The question considered here is the biaxial strain in the (010) plane at which AlGaIn6S8 (Amm2) attains a volume per atom of 25.56 Å³, with a tolerance of 0.05 Å³. Calculations with r2SCAN, carried out in VASP, are used to answer it. Calculations are available only at -2.4, -1.2, 0, +1.2 and +2.4 %.

The search begins at 0 %, where the result is 25.82 Å³.

So far the result is too high. It is known that stretching a crystal usually gives it more volume. The search therefore moves to -2.4 %, and the result there is 25.34 Å³.

On a linear estimate from the last two points, the target would be met at about -1.3 %. A run at -1.2 %, the nearest setting available, gives 25.56 Å³.

This is within the tolerance of the target, and the search ends here.